We searched 16 crystals of space group P2/m for a formation energy of −1.77 eV/atom (tolerance 0.07 eV/atom), calculating one candidate after another with r2SCAN in the unnamed code.

Each candidate's mean atomic mass, already known, is given below.

| candidate | mean atomic mass (u) |
|---|---|
| HfNbMo2N4 | 64.92 |
| NbWMo2 | 117.16 |
| Ni2CuAgSn4 | 95.46 |
| AlGaCu2O4 | 35.97 |
| ReW3 | 184.43 |
| Ta2Pd5Ir5 | 154.59 |
| TaNb2N3 | 68.13 |
| In4Ni7Au | 88.93 |
| Ta5Nb | 166.28 |
| TaWMo2 | 139.17 |
| Sc5InN6 | 35.30 |
| ZnSnPb2Te4 | 138.61 |
| HfNbMo2 | 115.82 |
| InAgPBr | 83.39 |
| TaNb2In | 120.40 |
| TaNb3Se8 | 90.95 |

For crystals of space group P2/m, earlier results show that a higher mean atomic mass mostly goes with a higher formation energy. The choice of candidate follows this. First up is In4Ni7Au: its formation energy comes out at −0.06 eV/atom. The result is above the target, so we moved to Sc5InN6, whose mean atomic mass is lower at 35.30 u. It gives −1.80 eV/atom. This meets the target of −1.77 eV/atom, so it is the crystal in question.